This record follows a search for the share of Zr replaced by Ta that brings the bulk modulus of Zr6NiGe2 (P-62m) to 155.68 GPa, within 3.00 GPa. All runs used PET-OMat-S in UPET 0.3.1. Calculations are available only at the following settings: 33.3, 50, 83.3 and 100 %.

We start at 100 %, which gives 194.08 GPa. With the first run at the edge of the range and its value too high, there is just one direction left. We continue with 50 % and obtain 154.33 GPa. That is close enough to the target of 155.68 GPa, and the search ends after two runs. Between the runs, the value should pass exactly 155.68 GPa at about 51.7 %, judging by interpolation.